**Li2Se (antifluorite): adjusting pressure to obtain a required volume per atom**

The volume per atom of Li2Se (antifluorite) is to be brought to 15.2 Å³, within 0.1 Å³, by adjusting the pressure. All runs use r2SCAN+SOC in VASP 6.6.1. Calculations are available only at the following settings: 0, 2, 4, 6 and 8 GPa.

Starting at 0 GPa, the value obtained is 17.9 Å³. At this stage the result is too high. It is known that pressure lowers the volume per atom. The search therefore moves to 2 GPa, where the value is 17.0 Å³.

From the last two runs, a linear estimate puts the target at approximately 6.0 GPa. The nearest setting that can be used is 6 GPa, which gives 15.7 Å³. On a linear estimate from the last two runs, about 7.5 GPa is required. The run at 8 GPa, closest to this, gives 15.2 Å³. The value is sufficiently close to the target of 15.2 Å³, and the search is complete after four runs.